**Finding the strain along [001] under uniaxial stress that sets the band gap of Al3GaO6 (Cm)**

For Al3GaO6 (Cm), the band gap should be 3.87 eV, within 0.01 eV. Which strain along [001] under uniaxial stress gives this? PBE calculations in GPAW 26.7.0 are used to find out. The crystal structures were relaxed beforehand with a different method, PBEsol. Runs are possible only at -0.8, 0, +0.8 and +1.6 %.

First run: 0 %. Result: 3.92 eV. This is above the target. With only one run, the direction is unclear. So we also run at +0.8 %. The result is 3.88 eV. That is close enough. The search took two runs.